SnSiO4 (Cmmm): adjusting the biaxial strain in the (001) plane to match a given volume per atom

The task: find the biaxial strain in the (001) plane at which SnSiO4 (Cmmm) has a volume per atom of 10.07 Å³, give or take 0.03 Å³. Each trial is a PBEsol calculation run in VASP 6.6.1. The available settings are limited to -2, -1, 0, +1 and +2 %.

At 0 %, the first calculation gives 9.95 Å³. So far the result is too low. Here it helps that stretching a crystal usually gives it more volume. Following that, we move to +1 %, which gives 10.08 Å³. That is within the tolerance of the target, so no further runs are needed. To hit 10.07 Å³ exactly, interpolation between the runs suggests a setting of about +0.92 %.